Which pressure gives BaO2 (I4/mmm) a mean nearest-neighbour distance of 1.8584 Å? A deviation of up to 0.0020 Å is accepted. The mean nearest-neighbour distance is calculated with PET-OMat-S+D3(BJ) in UPET. Runs are possible only at 0, 2.5, 5, 7.5 and 10 GPa.

At 0 GPa, the result is 1.8937 Å. Current value: too high. Because pressure usually brings the atoms closer together, we move to 2.5 GPa. Result: 1.8778 Å. By a linear estimate, the target lies at about 5.6 GPa. The closest available setting is 5 GPa, and it gives 1.8647 Å.

The last step went the right way, but not far enough. We go further, to 10 GPa, and get 1.8439 Å. A straight line through the last two runs reaches the target near 6.5 GPa. The nearest available setting is 7.5 GPa, which gives 1.8536 Å. No setting meets the target of 1.8584 Å. The neighbouring settings 5 GPa and 7.5 GPa bracket it, but neither result is within the tolerance. The closer one is 7.5 GPa, with 1.8536 Å. A straight line between the two results reaches 1.8584 Å at about 6.4 GPa.

The following table gathers the runs above in the order made.

| pressure (GPa) | mean nearest-neighbour distance (Å) |
|---|---|
| 0 | 1.8937 |
| 2.5 | 1.8778 |
| 5 | 1.8647 |
| 10 | 1.8439 |
| 7.5 | 1.8536 |